Aim: find the share of Se replaced by S at which Ga2TeSe (single layer) has a maximum zone-centre vibration frequency of 297.3 cm⁻¹, within 1.0 cm⁻¹. Calculations with PBEsol in GPAW 26.7.0. Available settings for the runs: 0, 33.3, 66.7 and 100 %. No other values can be run.

Starting at 100 %, the result is 316.5 cm⁻¹. The starting setting was the end of the available range, and its value was too high. The search can move in one direction only. Next: 33.3 %, giving 305.9 cm⁻¹. Right direction, too short a step. Run at 0 %: 296.9 cm⁻¹. The target was 297.3 cm⁻¹, and this result is within tolerance. Done. The interpolated setting for exactly 297.3 cm⁻¹ is about 1.5 %.

All runs described above are listed below in the order they were made.

| share replaced (%) | max. vibration at Γ (cm⁻¹) |
|---|---|
| 100 | 316.5 |
| 33.3 | 305.9 |
| 0 | 296.9 |